For Fe (fcc), the biaxial strain in the (001) plane that gives a volume per atom of 9.947 Å³ within 0.010 Å³ is determined with PET-OMAD-S, using UPET. Calculations can be carried out at -0.8, 0, +0.8 and +1.6 % and at no other settings.

The search is started at 0 %, where 9.859 Å³ is obtained. Because stretching a crystal usually gives it more volume, and the value so far is too low, the search was moved to +0.8 %. A value of 9.949 Å³ was found. The tolerance is met, and the search is concluded after two runs. An interpolation between the runs gives about +0.782 % for exactly 9.947 Å³.